This part of the report searches for the biaxial strain in the (0001) plane that gives W2Mo (CdI2 type) a maximum zone-centre phonon frequency without LO shift of 238.14 cm⁻¹, within 2.00 cm⁻¹, based on calculations with PBE in CP2K 2026.2. Only the settings -1.5, 0, +1.5 and +3 % were available for the runs.

The search begins at +1.5 %, where the result is 213.00 cm⁻¹.

This value is lower than the target, and to find out which way to go a second run was made at 0 %, which gives 225.89 cm⁻¹.

A straight line through the last two runs reaches the target at about −1.4 %, so the next run was made at the nearest available setting, −1.5 %, which gives 238.04 cm⁻¹.

This value is sufficiently close to the target, and so no further runs were needed.

To give a complete picture, the runs are set out below in the same order in which they were made.

```
strain (%)  max. phonon at Γ, no LO shift (cm⁻¹)
1.5                                       213.00
0                                         225.89
−1.5                                      238.04
```